The mean nearest-neighbour distance of Pd3PtSi4 (Pm) is to be brought to 2.4423 Å, within 0.0020 Å, by choosing the biaxial strain in the (010) plane. Each run is a PET-MAD-S 1.6 calculation in UPET. The available settings are 0, +1.2, +2.4 and +3.6 %. Runs cannot be performed anywhere else.

At 0 % the result is 2.4361 Å. At present the value is too low. It is known that stretching a crystal usually moves its atoms apart, so the search moves to +2.4 %. This gives 2.4563 Å. Linearly, the target would lie at about +0.7 %. The closest setting available is +1.2 %. It gives 2.4471 Å. So no available setting reaches 2.4423 Å within the tolerance: 0 % and +1.2 % are neighbours whose results lie on either side of it. We settle on +1.2 %, the closer of the two, with 2.4471 Å. By linear interpolation the target corresponds to about +0.7 %.